**Effect of strain along [1-100] under uniaxial stress on the volume per atom of ZrRuAs (P-62m)**

This search finds the strain along [1-100] under uniaxial stress that brings the volume per atom of ZrRuAs (P-62m) to 15.943 Å³, with a tolerance of 0.010 Å³. All runs were done with PBEsol in the unnamed plane-wave code. For this question, the choice is limited to -2, -1, 0, +1 and +2 %, since those are the only settings at which runs are possible.

We start at 0 %. This gives 16.064 Å³.

At this point the result is too high. It is known that stretching a crystal usually gives it more volume. Following that, the next run uses -1 %, and the value there is 16.007 Å³.

A straight line through the last two runs reaches the target at about -2.1 %. The nearest available setting is -2 %, which gives 15.947 Å³.

This is acceptably close to the target of 15.943 Å³, so the search is complete.